A target minimum direct gap among sheets that contain yttrium

This part of the data set looks for a crystal among 10 sheets that contain yttrium whose minimum direct gap is 1.3 eV, to within 0.1 eV. Candidates are calculated one after the other with PBE+D3(BJ) in GPAW. For each candidate, the mean nearest-neighbour distance is already available from earlier calculations and is collected in the table that follows.

| candidate | form | mean nearest-neighbour distance (Å) |
|---|---|---|
| YIO | 2 layers | 2.610 |
| Y2Te2Se | parallel, Te over Y | 2.960 |
| YBiSe2S | single layer | 2.786 |
| YSbI6 | single layer | 3.024 |
| YScCl6 | single layer | 2.514 |
| YCl3 | single layer | 2.640 |
| Y2Se3 | single layer | 2.792 |
| YBi2SbS6 | single layer | 2.671 |
| YBiTe3 | 2 layers | 3.035 |
| YBr3 | single layer | 2.797 |

In earlier results for sheets that contain yttrium, a smaller minimum direct gap mostly appears together with a larger mean nearest-neighbour distance, and the search used this relation to decide which candidates to calculate. The first candidate is YBi2SbS6, which gives 1.6 eV. That result is too high, so the next candidate is a crystal with a larger mean nearest-neighbour distance: YBiSe2S, whose mean nearest-neighbour distance is 2.786 Å. It gives 1.9 eV. The result for YBiSe2S moved away from the target, against the rule of thumb, which shows that the mean nearest-neighbour distance is not all that matters. The search continues from here. Since the value lies above the target, the search moves to a larger mean nearest-neighbour distance and takes YBr3 (2.797 Å), which yields 4.1 eV. With YBr3, the result moved the wrong way despite the rule of thumb, so other factors besides the mean nearest-neighbour distance play a part. The search is continued. Being above the target, this calls for a larger mean nearest-neighbour distance. The next candidate is therefore YBiTe3, whose mean nearest-neighbour distance of 3.035 Å leads to 0.2 eV. According to a linear estimate based on the last two results, a mean nearest-neighbour distance of about 2.968 Å should meet the target. Of the remaining candidates, Y2Te2Se lies closest at 2.960 Å, and the calculation returns 1.3 eV. That result matches the target of 1.3 eV, so this crystal is the one that was sought.